Searching among crystals of space group R-3 that contain oxygen for a particular minimum direct gap

I had 11 crystals of space group R-3 that contain oxygen and wanted one with a minimum direct gap of 4.15 eV, give or take 0.10 eV. Using PBE in FLEUR, I calculated the minimum direct gap for one candidate after another.

The mean atomic mass is already known for all candidates, as listed here:

| candidate | mean atomic mass (u) |
|---|---|
| Ba2BiSbO6 | 70 |
| Al3GaO6 | 25 |
| GaIn3O6 | 51 |
| Sc3GaO6 | 30 |
| Ba2TaBiO6 | 76 |
| Li6WO6 | 25 |
| Al2O3 | 20 |
| Li2TaSbO6 | 41 |
| LiBiO3 | 53 |
| Lu2O3 | 80 |
| Na2TaNbO6 | 42 |

For crystals of space group R-3 that contain oxygen, earlier results show a clear tendency: a higher mean atomic mass mostly comes with a smaller minimum direct gap. I let this guide the choice.

First up is Al3GaO6, with a minimum direct gap of 4.61 eV. The result is above the target, so I picked Sc3GaO6, whose mean atomic mass is higher at 30 u. It gives 4.40 eV. A straight line through the last two results puts the target at a mean atomic mass of about 36 u. Of the remaining candidates, Li2TaSbO6 comes nearest (41 u), and it gives 3.33 eV. After three runs, the search ends without a match. Going by the results so far and the rule I used to steer the search, the crystal I was after should have a mean atomic mass between 30 u and 41 u. Yet none of the candidates I had not tried falls in that range. The closest I came was Sc3GaO6, at 4.40 eV.